Tuning the minimum direct gap of MgZn2O3 (P3m1) by pressure

The pressure giving a minimum direct gap of 1.31 eV ± 0.01 eV for MgZn2O3 (P3m1) is sought. Runs are made with AM05 in ABINIT. The calculations used structures previously relaxed with PBE. Runs are possible only at the following settings: 0, 2, 4 and 6 GPa.

The first run is made at 0 GPa. Result: 1.26 eV.

With the first value too low and the first setting already at the edge of the range, all remaining candidates lie on one side. The run at 4 GPa followed, giving 1.32 eV.

The value is within the tolerance, and the search was stopped here, after two runs.